# Setting the biaxial strain in the (001) plane to match a wanted density for MnCo2Si (Heusler)

This search looks for the biaxial strain in the (001) plane that brings the density of MnCo2Si (Heusler) to 7.535 g/cm³ within 0.020 g/cm³, using VASP with TM. Only the following settings are available for runs: -2.4, -1.2, 0, +1.2 and +2.4 %.

We start at 0 % and get 7.716 g/cm³. The current result is too high. It is known that stretching a crystal usually lowers its density, so the search continues with +1.2 %. This gives 7.627 g/cm³.

Drawing a straight line through the last two points puts the target near +2.4 %. We run at +2.4 %, the closest setting we can use, and get 7.540 g/cm³. That is close enough to 7.535 g/cm³, and the search ends after three runs.